This section reports on a search among 13 crystals of four elements for one with a longitudinal speed of sound of 3.349 km/s, with a tolerance of 0.100 km/s. Each candidate is calculated in turn with PBEsol in VASP 6.6.1.

The table below gives the known mean atomic mass for every candidate.

```
candidate	structure	mean atomic mass (u)
Cs2TeBr5Cl	I4mm	92.0
Ga3CuP2Te2	P-4m2	73.7
Al2Ga2InP5	Imm2	46.3
BaSn2PbO6	Pmm2	67.8
ZnHgTeS	P3m1	106.4
Sc2TiSnO7	Cm	33.5
In4SbAs2P	R3m	95.2
Zn3CdSeS3	Pm	60.5
Zn4Te2SeS	P-42m	78.5
Y3BiSe2O4	Amm2	69.8
AlIn5As3N3	P3m1	72.3
ZrSiCN	P4/mmm	36.3
LiHfAlPd	F-43m	79.7
```

Among crystals of four elements, earlier results indicate that a higher mean atomic mass mostly goes with a lower longitudinal speed of sound. The selection of candidates is guided accordingly.

The first candidate is ZrSiCN, whose longitudinal speed of sound comes out as 8.845 km/s.

Since the value exceeds the target, the next candidate was chosen with a higher mean atomic mass. This is ZnHgTeS, at 106.4 u, and the result was 3.206 km/s.

A straight line through the last two results places the target at a mean atomic mass of about 104.6 u. Of the remaining candidates, In4SbAs2P comes nearest, at 95.2 u, and it gave 3.966 km/s.

The search now ends without a result. According to the results so far and the rule that directed the search, a mean atomic mass between 95.2 u and 106.4 u would be needed. None of the candidates not yet tried has a value in that range. The closest result belongs to ZnHgTeS, with 3.206 km/s.